Here the question is at which thickness of a film with (001) faces the band gap of AgCl (rock salt) comes to 1.280 eV (within 0.020 eV). Calculations with WC in FLEUR provide the answer. The geometries used throughout were relaxed beforehand with r2SCAN, a different method from the one used for the properties. Runs are available at 5.4, 10.9, 16.3 and 21.8 Å and at no other settings.

The first run, at 21.8 Å, gives 0.796 eV. Because the first run was already at a limit of the range and came out too low, the remaining choices all fall on one side. 16.3 Å was next in line and produced 0.843 eV.

The last step went the right way but not far enough, so we continued to 10.9 Å. This gives 0.965 eV. The direction was right, but the step was too small. A run at 5.4 Å gives 1.293 eV. That result lies within the tolerance, and no further runs were needed. The search took four runs in total.